To find a crystal among 8 crystals of space group Pmn2_1 that contain silicon with a density of states near the Fermi level of 0.29 states/eV per atom (within 0.01 states/eV per atom), candidates were calculated one after another at the LAK level using VASP. Structural relaxation preceded these calculations and was done with r2SCAN. The following table lists the mean atomic mass, already known, for each of the candidates.

```
candidate  mean atomic mass (u)
CoPtSiGe                   88.7
NiPtSiGe                   88.6
NiPdSi2                    55.3
NiIrSi2                    76.8
PdPtSi2                    89.4
CoNiSi2                    43.4
PtIrSiGe                  122.0
NiPtSi2                    77.5
```

Among crystals of space group Pmn2_1 that contain silicon, a higher mean atomic mass has mostly gone with a lower density of states near the Fermi level in earlier results, and the choice of candidates is guided by this.

For the first candidate, PdPtSi2, the calculation gives 0.22 states/eV per atom.

Since the result falls short of the target, we moved to a lower mean atomic mass and calculated NiPdSi2 (55.3 u), obtaining 0.29 states/eV per atom.

After two runs, NiPdSi2 yields 0.29 states/eV per atom, which satisfies the target.